At which pressure does the lattice parameter c of Sn3Se2S (P-3m1) reach 9.9216 Å, within 0.0100 Å? We answer this with PBEsol calculations in VASP. Keep in mind that runs are possible only at 0, 1.5, 3 and 4.5 GPa.

The first run, at 0 GPa, gives 10.1793 Å. The value so far is too high. Since pressure usually shortens the lattice parameters, the next run uses 3 GPa, which gives 9.9986 Å. From the last two runs, a straight line suggests 4.3 GPa. We take the nearest available setting, 4.5 GPa, and obtain 9.9244 Å. This matches the target of 9.9216 Å within the tolerance, so the search stops after three runs.